## Search among films with (110) faces for a crystal with a given ionisation energy

Candidates from 10 films with (110) faces are calculated one by one with HSE06@PBE in GPAW until one has an ionisation energy of 6.7 eV within 0.2 eV. Prior to these calculations, the structures were relaxed with PBEsol.

Previously calculated band gaps of the candidates are given in the table below.

```
candidate     crystal structure              film  band gap (eV)
SiGe(110)           zinc blende  13.8 Å, H-capped            1.5
GaN(110)            zinc blende            11.3 Å            2.8
SiGe2Sn(110)              I-42d   6.2 Å, H-capped            2.0
MgF2(110)                rutile             6.5 Å            8.3
CsCl(110)             CsCl type            23.0 Å            5.7
YAl2N3(110)              Cmc2_1             5.0 Å            2.7
MgSe(110)           zinc blende            10.5 Å            3.7
CaSO4(110)                F-43m            12.0 Å            6.6
Na4H3F(110)              P4/mmm             9.5 Å            4.3
MgSiN2(110)               I-42d            14.7 Å            4.1
```

Previous results for films with (110) faces link a larger band gap mostly to a higher ionisation energy, and the choice is based on this.

1. First, MgF2(110) is calculated, giving 11.0 eV.
2. This is too high, so a crystal with a smaller band gap follows: MgSe(110) (3.7 eV), which gives 6.8 eV.

This crystal matches the target of 6.7 eV within tolerance and is the one sought, found after two runs.